At what biaxial strain in the (001) plane does the volume per atom of Mg2ZnCdSeS3 (Cm) come to 22.897 Å³ within 0.030 Å³? I determined this with r2SCAN calculations in GPAW 26.7.0. The available runs cover -2.4, -1.2, 0, +1.2 and +2.4 % and nothing in between.

I start at 0 % and get 23.271 Å³.

At this point the value was too high, and it is known that stretching a crystal usually gives it more volume. Following that, I tried −2.4 %, which gave 22.879 Å³.

This result meets the target within the tolerance, and two runs were enough.

Between the runs, the interpolated setting for exactly 22.897 Å³ is about −2.29 %.